At which thickness of a film with (010) faces does the ionisation energy of CuAgS (Cmcm) reach 4.894 eV, within 0.010 eV? Calculations with LAK in VASP 6.6.1 are used to find out. All structures had been relaxed with PBE before these calculations. Results can be obtained at 3.4, 6.8, 10.3 and 13.7 Å, but not at intermediate settings.

Run one is made at 3.4 Å and gives 5.345 eV.

A value too high at the extreme setting leaves settings on one side only. Of these, 10.3 Å comes next. Its result is 4.921 eV.

The value moved toward the target without reaching it, so the search continues to 13.7 Å. There the result is 4.893 eV.

With the target at 4.894 eV, the result falls within the tolerance. The search therefore stops.